**On the effective hole mass of crystals of four elements and the choice of a crystal with a set value**

To find which of 10 crystals of four elements reaches an effective hole mass of 0.27 mₑ to within 0.06 mₑ, candidates were calculated in turn using r2SCAN as implemented in the unnamed code. Values of the band gap from earlier calculations are available for all candidates and are given in the table.

```
candidate,band gap (eV)
Zn3Be3TeSe5 (Cm),2.5
Zn2Ge2Sb3P (C2),0.4
CsRb3Pb4Br12 (Pm),3.2
ZnCdHgSe3 (P3m1),0.4
Sc4PdPt3Sb4 (P-43m),0.5
CaCdSn2P4 (I-4),1.1
Zn5CdSe2S4 (P3m1),1.9
Sc2Al2InN5 (C2/m),2.2
Mg2Cd2TeS3 (R3m),0.8
LaYGa2O6 (R32),4.6
```

Among crystals of four elements, a larger band gap has in earlier results mostly gone with a larger effective hole mass, which served as a guide in choosing the next candidate.

The first candidate is CsRb3Pb4Br12, whose effective hole mass comes out as 1.51 mₑ.

This is too high, so a crystal with a smaller band gap is taken next: Zn2Ge2Sb3P, with a band gap of 0.4 eV. It gives 0.09 mₑ.

A linear estimate from the two latest results places the target near a band gap of 0.8 eV. The nearest remaining crystal is Mg2Cd2TeS3 (0.8 eV), which yields 0.35 mₑ.

Drawing a straight line through the last two points suggests a band gap of roughly 0.7 eV, and Sc4PdPt3Sb4, at 0.5 eV, is the closest candidate left. Its value is 0.23 mₑ.

Its result meets the target of 0.27 mₑ within the tolerance, which identifies it as the crystal sought.